This search looks for a crystal with a band gap of 3.81 eV, within 0.10 eV, among 11 films with (001) faces. Each candidate is calculated separately with r2SCAN as implemented in the unnamed plane-wave code.

For each candidate, the mean nearest-neighbour distance from earlier calculations is given in the following table.

```
candidate        crystal structure                     film  mean nearest-neighbour distance (Å)
YP(001)                  rock salt                    8.4 Å                               2.7973
In2Ag3(001)                      –  10 Å, In at the surface                               2.8674
Li2O(001)                     Pnma                   14.6 Å                               1.9063
NbGaO4(001)                   P2/c                   12.4 Å                               1.8950
HfSe2(001)                  P2_1/c                    6.6 Å                               2.5288
FeCo4Ni4(001)               I4/mmm                    6.9 Å                               2.4285
PbSeO3(001)                 P2_1/m                   12.8 Å                               1.8630
NiRuGe2(001)                  P2_1                    9.5 Å                               2.3750
BaO2(001)                   I4/mmm                   10.3 Å                               1.8793
LiCu4As3S4(001)                  –  11 Å, Li at the surface                               2.2298
HfCo4Ge6(001)                I-42m                    8.5 Å                               2.3426
```

The selection relies on a trend seen in earlier results for films with (001) faces: a larger mean nearest-neighbour distance mostly accompanies a smaller band gap.

Starting with HfSe2(001), the calculated band gap is 1.72 eV.

As the result lies below the target, Li2O(001) is chosen next for its smaller mean nearest-neighbour distance of 1.9063 Å. It yields 3.13 eV.

The result is too low. The next candidate therefore has a smaller mean nearest-neighbour distance: PbSeO3(001), at 1.8630 Å, which gives 3.86 eV.

The value is within the tolerance of the target, so this is the crystal that was looked for, and three runs were needed.